Among 10 crystals that contain zirconium, one with a band gap of 3.966 eV, within 0.200 eV, is sought. Calculations use HSEsol in VASP, one candidate per run. Structural relaxation was done separately, with PBEsol, prior to these calculations.

The mean atomic mass of each candidate is already known and is listed below.

```
candidate                 mean atomic mass (u)
ZrO2 (P4_2/nmc)                          41.07
Ba2Sr2Zr2SnPbO12 (P-4m2)                 57.51
ZrHfSi2O8 (I-4m2)                        37.82
Zr2HfTiS8 (C222)                         55.44
ZrHfGe2O8 (Pm)                           45.25
Zr2HfTiO8 (C222)                         44.73
ZrHfGe2O8 (P-4m2)                        45.25
ZrVSe4 (Pc)                              76.34
Sr2ZrTiO6 (Pmm2)                         41.03
ZrTiPb2O6 (I4/m)                         64.95
```

Among crystals that contain zirconium, mean atomic mass and band gap mostly move in opposite directions in earlier results: a higher mean atomic mass goes with a smaller band gap. The search uses this.

1. First run: Zr2HfTiO8, giving 4.561 eV.
2. The result is above the target, so the next candidate has a higher mean atomic mass: ZrHfGe2O8 (Pm), at 45.25 u. It gives 5.489 eV.
3. Contrary to expectation, the result for ZrHfGe2O8 (Pm) moved away from the target. This shows that the mean atomic mass does not account for everything. The search continues from here. To bring the value down, a crystal with a higher mean atomic mass is taken: Ba2Sr2Zr2SnPbO12, at 57.51 u. Its result is 3.819 eV.

The target of 3.966 eV is met by this crystal, and the search stops here.